The aim is to identify, among 11 crystals with the half-Heusler structure, one whose bulk modulus equals 185.10 GPa within 5.00 GPa. Each candidate is calculated separately in GPAW using LDA.

Previous calculations give the following values of the formation energy for the candidates.

```
candidate  formation energy (eV/atom)
HfRhAs                         −0.985
TiCoP                          −1.168
LiAlSn                         −0.234
ZrRhAs                         −1.058
CaLiBi                         −0.770
LiAlSi                         −0.239
TiRhAs                         −0.914
LiAlGe                         −0.328
ScRhSe                         −1.111
TiRhSb                         −0.857
TiIrSb                         −0.809
```

The search is guided by earlier results for crystals with the half-Heusler structure: in these, a higher formation energy is mostly accompanied by a lower bulk modulus.

LiAlGe is taken as the starting candidate, and its bulk modulus is found to be 63.99 GPa. Too low. The search turns to TiRhAs, whose formation energy of −0.914 eV/atom is lower, and finds 183.65 GPa. This is close enough to the target of 185.10 GPa, and the search concludes with this crystal after two runs.